Crystals of space group I-4 that contain oxygen: search by band gap

Among 8 crystals of space group I-4 that contain oxygen, we look for a band gap of 5.0 eV, within 0.1 eV. One candidate at a time, revTPSS calculations in VASP 6.6.1 give the band gap. All structures come from a prior relaxation with PBEsol.

The known mean atomic mass of every candidate appears in the following table.

| candidate | mean atomic mass (u) |
|---|---|
| BiAsO4 | 58.0 |
| SiGeSn2O8 | 38.8 |
| Al2AsPO8 | 24.0 |
| BaMo2PbO8 | 55.4 |
| AlAsO4 | 27.7 |
| AlPO4 | 20.3 |
| Zr2HfTiO8 | 44.7 |
| SrZrRuPbO6 | 58.3 |

Among crystals of space group I-4 that contain oxygen, a higher mean atomic mass mostly goes with a smaller band gap, according to earlier results. This guides which candidate we try.

Our first calculation, for Zr2HfTiO8, yields 3.5 eV. We need a higher result, so we take AlAsO4, with a lower mean atomic mass of 27.7 u. The calculation gives 4.7 eV. From the last two points, a straight line gave about 23.5 u for the mean atomic mass at the target. Al2AsPO8, with 24.0 u, was nearest among those left and gave 5.0 eV. This crystal matches the target of 5.0 eV, and the search ends.